Calculations with r2SCAN in the unnamed code serve to find the pressure that brings the shortest interatomic distance of Sc (hcp) to 2.994 Å, to within 0.020 Å. Calculations are available only at -2, -1, 0, 0.9, 2.1, 4.5, 9, 15, 22.5 and 30 GPa, so the answer must be chosen from these settings.

Starting at 0 GPa gives 3.230 Å.

The value so far is too high. Since pressure usually brings the atoms closer together, the next run uses 15 GPa, which gives 3.003 Å.

This meets the target of 2.994 Å within the tolerance, and no further runs are needed.